# How I picked one of the crystals of space group C2/m for its formation energy

Which of 10 crystals of space group C2/m has a formation energy of −1.9888 eV/atom, within 0.0700 eV/atom? I worked through them one at a time with PBE+D3(BJ) calculations in the unnamed code. Earlier calculations give the mean nearest-neighbour distance of each candidate, listed in the table below.

| candidate | mean nearest-neighbour distance (Å) |
|---|---|
| HfVS4 | 2.413 |
| BiSbS3 | 2.710 |
| Zr3Se2S4 | 2.576 |
| Sb2As2Te3S3 | 2.653 |
| HfTaSi2O8 | 1.780 |
| Hf3Se2S4 | 2.561 |
| Ga4GeSe8 | 2.438 |
| PtSnTe4 | 2.772 |
| GePbF8 | 1.901 |
| VWS4 | 2.355 |

Among crystals of space group C2/m, a larger mean nearest-neighbour distance has mostly gone with a higher formation energy in earlier results. I relied on that when picking candidates.

For Sb2As2Te3S3, my first candidate, the formation energy is −0.1422 eV/atom. This is too high, so a crystal with a smaller mean nearest-neighbour distance is next: GePbF8, with 1.901 Å. It gives −2.0375 eV/atom. So this crystal is the answer, after two runs.